Finding the biaxial strain in the (001) plane that gives TiWSi4 (Amm2) a target mean nearest-neighbour distance

Calculations with r2SCAN in VASP 6.6.1 are used to find the biaxial strain in the (001) plane at which TiWSi4 (Amm2) has a mean nearest-neighbour distance of 2.486 Å, within 0.003 Å. Only the settings -3.6, -2.4, -1.2 and 0 % are supported for runs.

A first calculation at -1.2 % gives 2.527 Å.

It is known that stretching a crystal usually moves its atoms apart. As the value so far is too high, -2.4 % is the appropriate next setting. It yields 2.506 Å.

Drawing a straight line through the last two results puts the target near -3.5 %. The next run uses -3.6 % and gives 2.485 Å.

The result matches the target 2.486 Å within the tolerance, so no further runs are needed.